Searching crystals of three elements for a target elastic constant C11

Which of these 10 crystals of three elements has an elastic constant C11 of 150.8 GPa, to within 10.0 GPa? We find out by calculating candidates one after another with PBE in the unnamed code.

The mean nearest-neighbour distance for each candidate is already known from earlier calculations:

```
candidate  structure  mean nearest-neighbour distance (Å)
MgZnO2         P-6m2                                 2.02
CdSn3Te4       Pm-3m                                 3.17
Ni2CuSb      Heusler                                 2.60
TaNb5N6        P-62m                                 2.23
Ni2CuSn      Heusler                                 2.59
Ga2HgS4        P-42m                                 2.36
Zr3InN4        Pm-3m                                 2.32
Al2In3P5         R3m                                 2.46
Sc3InN         Pm-3m                                 2.42
Al4As2S3       P-6m2                                 2.45
```

The choice is guided by earlier results for crystals of three elements, where a larger mean nearest-neighbour distance usually came with a lower elastic constant C11.

Starting with MgZnO2, we get an elastic constant C11 of 184.4 GPa. Too high. Next is TaNb5N6, whose mean nearest-neighbour distance is larger at 2.23 Å, and it gives 578.6 GPa. TaNb5N6 moved us further from the target, contrary to the rule of thumb. So mean nearest-neighbour distance alone does not decide it, and we continue. Since the value is too high, we try CdSn3Te4, which has a larger mean nearest-neighbour distance of 3.17 Å. Result: 104.6 GPa. We fell short, so the next pick has a smaller mean nearest-neighbour distance. That is Ni2CuSn, with 2.59 Å, giving 147.0 GPa. The search is done, since this crystal is the match. Total: four runs.